We search for the biaxial strain in the (001) plane that brings the band gap of Sr2ZrTiO6 (P4/mcc) to 2.53 eV within 0.01 eV, using PBEsol in Quantum ESPRESSO 7.5. We can run calculations only at 0, +1, +2 and +3 %.

The search begins at 0 %, which gives 2.65 eV. The search opens at the extreme end of the range, and the result there is too high. That leaves settings on one side only. We run +2 % next and obtain 2.51 eV.

The target lies between the results at 0 % and +2 %, so the next run uses +1 %, between them. It gives 2.58 eV. No setting meets the tolerance. The target of 2.53 eV lies between the results for the neighbouring settings +1 % and +2 %, but neither result comes close enough. The nearer one is +2 %, with 2.51 eV, and a straight line between the two results reaches the target at about +1.7 %.